# Finding the biaxial strain in the (0001) plane that gives ZnSnO3 (R3c) the wanted volume per atom

Task: find the biaxial strain in the (0001) plane at which the volume per atom of ZnSnO3 (R3c) reaches 11.757 Å³, within 0.020 Å³. We answer this with PBE calculations in VASP. Pick the setting from this list: -3.6, -2.4, -1.2 and 0 %. Other values cannot be run.

The search starts at −1.2 %, with a result of 11.600 Å³. So far the result is too low. We use a known fact here: stretching a crystal usually gives it more volume. This points to 0 %, which gives 11.753 Å³. We are close enough to 11.757 Å³ now, so we stop. In total we made two runs.